The task is to find, among 12 crystals of space group I-4m2, one with a maximum zone-centre phonon frequency without LO shift of 827.49 cm⁻¹, to within 30.00 cm⁻¹. Each candidate needs its own SevenNet-l3i5 calculation in SevenNet.

The following table shows, for each candidate, the bulk modulus that earlier calculations report.

```
candidate,bulk modulus (GPa)
ZrNbSi2O8,208
LuTaSi2O8,220
ScTaO4,173
ZrSi2SnO8,194
ScTaSi2O8,230
TiSi2SnO8,217
LaTa2CuO7,114
YTaSi2O8,206
MgCd2Se2S,48
LaTaSi2O8,172
CdHg4Te5,34
MgZn2Se3,51
```

The choice follows a trend from earlier results for crystals of space group I-4m2. Where the bulk modulus is higher, the maximum zone-centre phonon frequency without LO shift is mostly higher as well.

For ZrNbSi2O8, the first candidate, you obtain 1010.71 cm⁻¹. Since the value exceeds the target, LaTaSi2O8 comes next, with a lower bulk modulus of 172 GPa. It gives 1020.67 cm⁻¹. With LaTaSi2O8, the value moves the wrong way. The bulk modulus does not tell the whole story, so you keep searching. To bring the value down, you take LaTa2CuO7, with a lower bulk modulus (114 GPa), and obtain 817.40 cm⁻¹. That matches the target of 827.49 cm⁻¹, and the search ends after three runs.